I wanted to find the pressure at which BiSCl (Pnma) has a band gap of 2.30 eV (tolerance 0.01 eV), so I ran VASP 6.6.1 with HSE06 at several settings. Before these calculations I had relaxed the crystal structures with r2SCAN+D3(BJ). I can't choose the setting freely. The runs can be done at 0, 1.5, 3 and 6 GPa and at no other values.

My first run, at 0 GPa, gave 2.58 eV. The value from my first run was too high, and that run had used the last setting available in that direction. That left one side only, so I tried 1.5 GPa and got 2.48 eV. A straight line through the last two runs reaches the target at about 4.2 GPa. The nearest setting I could use was 3 GPa, and it gave 2.41 eV. A linear estimate from the two latest runs gives about 5.4 GPa. The nearest available setting is 6 GPa, and there the result was 2.30 eV. Close enough to the target, so I stopped here.